## Finding the biaxial strain in the (001) plane that gives MgS (rock salt) the wanted volume per atom

The question addressed here is at which biaxial strain in the (001) plane the volume per atom of MgS (rock salt) reaches 18.549 Å³, within 0.060 Å³, and calculations with VASP 6.6.1 at the PBE level are used to answer it. Calculations are available only at -1.5, 0, +1.5 and +3 %, so the answer has to be drawn from these settings.

At 0 %, the initial calculation yields 17.816 Å³.

The result so far was too low, and since stretching a crystal usually gives it more volume, the next run used +3 %, which gave 18.583 Å³. As this result falls within the tolerance around the target of 18.549 Å³, the search stopped at this point.